Target: an electron affinity of 1.78 eV, within 0.20 eV. Candidates: 13 single layers that contain oxygen. I calculate them one by one with rev-vdW-DF2, in VASP 6.6.1.

I start from the band gaps calculated earlier for each candidate.

| candidate | band gap (eV) |
|---|---|
| BiIO | 1.508 |
| MgSnO2 | 1.908 |
| PtO2 | 1.652 |
| GeSiO3 | 4.240 |
| YBrO | 4.600 |
| HfSnO3 | 3.538 |
| SbBrO | 1.770 |
| AlHO2 | 3.927 |
| NiCl2O8 | 1.469 |
| NbSn2BiO6 | 2.797 |
| NiPO3 | 0.894 |
| AlClO | 5.777 |
| Tl2O | 0.992 |

Earlier results for single layers that contain oxygen show that those with a larger band gap mostly have a smaller electron affinity. I use this to choose candidates. The first calculation, for MgSnO2, gives 3.38 eV. That is above the target. Next is HfSnO3, with a larger band gap of 3.538 eV. Result: 2.13 eV. Linear estimate: the target lies near a band gap of 3.994 eV. The closest remaining candidate is AlHO2 (3.927 eV), which gives 1.82 eV. This crystal fits, which ends the search.